The question is which of 11 crystals of two elements reaches a maximum zone-centre phonon frequency without LO shift of 148.7 cm⁻¹ within 9.0 cm⁻¹. Each candidate gets its own TPSS calculation in VASP.

For each candidate the table gives the known mean atomic mass.

```
candidate,mean atomic mass (u)
NbMo3 (Cu3Au type),95.2
PdTe2 (CdI2 type),120.5
CdSe (wurtzite),95.7
Mg2Sn (antifluorite),55.8
Al2Pt (antifluorite),83.0
AlAs (wurtzite),51.0
LaSn3 (Cu3Au type),123.8
InN (wurtzite),64.4
CdAg (CsCl type),110.1
GaAs (zinc blende),72.3
LaBi (rock salt),173.9
```

Earlier results for crystals of two elements show that those with a higher mean atomic mass mostly have a lower maximum zone-centre phonon frequency without LO shift. I use this to guide the choice.

1. The first run, on NbMo3, gives 260.5 cm⁻¹.
2. Too high, so I move to a higher mean atomic mass and pick LaSn3 (123.8 u). The result is 146.9 cm⁻¹.

LaSn3 meets the target with 146.9 cm⁻¹, after two runs.